Which of the sheets that contain oxygen has the wanted electron affinity

Which of 10 sheets that contain oxygen has an electron affinity of 3.85 eV, within 0.20 eV? The electron affinity is calculated for one candidate at a time, with vdW-DF-C09 in SIESTA.

For each candidate, the mean nearest-neighbour distance is already known from earlier calculations. The values are:

\begin{tabular}{lrr}
\hline
candidate & form & mean nearest-neighbour distance (Å) \\
\hline
MgPb3O4 & 2 layers & 2.1466 \\
SnO & 3 layers & 2.2584 \\
BrO3 & single layer & 1.7501 \\
PbO & single layer & 2.3485 \\
MoO3 & single layer & 1.7784 \\
ZnMoO4 & single layer & 1.8481 \\
YIO & 2 layers & 2.6030 \\
CrClO & single layer & 2.0789 \\
PtO2 & 2 layers & 2.0386 \\
IO3 & single layer & 1.9338 \\
\hline
\end{tabular}

Among sheets that contain oxygen, a larger mean nearest-neighbour distance mostly goes with a smaller electron affinity. This is known from earlier results. The search uses it to pick candidates.

The first candidate is BrO3. Its electron affinity comes out as 7.33 eV. The value is too high, so the search moves to a larger mean nearest-neighbour distance. SnO has 2.2584 Å, and its result is 3.75 eV. The target was 3.85 eV. This crystal meets it. No further candidates are needed.